## Adjusting the share of W replaced by Mo to reach a required formation energy of VW3S8 (Pmm2)

The aim is to find the share of W replaced by Mo that brings the formation energy of VW3S8 (Pmm2) to −1.042 eV/atom, with a tolerance of 0.002 eV/atom. Runs were done with r2SCAN+D3(BJ) in GPAW. Runs can only be performed at the following settings: 0, 33.3, 66.7 and 100 %.

A first calculation was made at 100 %, giving −1.068 eV/atom.

66.7 % was taken next, giving −1.054 eV/atom. This follows because the first run, made at an extreme setting, was too low, so only settings on one side were left.

A linear estimate from the last two runs puts the target at about 38 %. The closest setting available, 33.3 %, was used and gives −1.041 eV/atom.

That lies within the tolerance, and no further runs were needed.